## Which of the crystals that contain palladium has the wanted elastic constant C11

Which of 12 crystals that contain palladium has an elastic constant C11 of 330 GPa, to within 8 GPa? I answer it with MACE-MPA-0 in MACE, one candidate after another. The table below lists the formation energy of each candidate from earlier calculations.

```
candidate	structure	formation energy (eV/atom)
InCuPd	P3m1	-0.22
NiPdRuSi6	P3m1	-0.29
Co3Pd	R-3m	0.09
SrGa2Pd2	I4/mmm	-0.73
In3Pd8Bi	P-6m2	-0.43
CoNi4Pd8Pt3	R3m	0.03
CoNiPd	P3m1	0.08
CoNiPd	I4mm	0.03
Pd6Si2Ge	P-6	-0.65
YZnAlPd	F-43m	-0.61
CoPdSn4	P4/mmm	-0.23
Cr2PdRuP4	P-3m1	-0.41
```

Among crystals that contain palladium, a higher formation energy mostly goes with a higher elastic constant C11, according to earlier results. That guides which candidate I try.

CoPdSn4 goes first, at 114 GPa. That is too low, so I take a crystal with a higher formation energy next: Co3Pd, whose formation energy is 0.09 eV/atom. It gives 334 GPa. That is within the tolerance, so this is the crystal the search was for.